In this example we search for a value of the pressure. At that value, the mean nearest-neighbour distance of AlBN2 (Pmm2) should be 1.525 Å, give or take 0.001 Å. We use r2SCAN+rVV10 in VASP for every run. Keep in mind that only a few settings are available. They are 0, 2, 4, 6 and 8 GPa.

First we try 6 GPa. We obtain 1.527 Å. The current value is too high. Here the physics helps, since pressure usually brings the atoms closer together. The next setting is therefore 8 GPa. It gives 1.525 Å. The result is close enough to the target of 1.525 Å. We can stop the search now.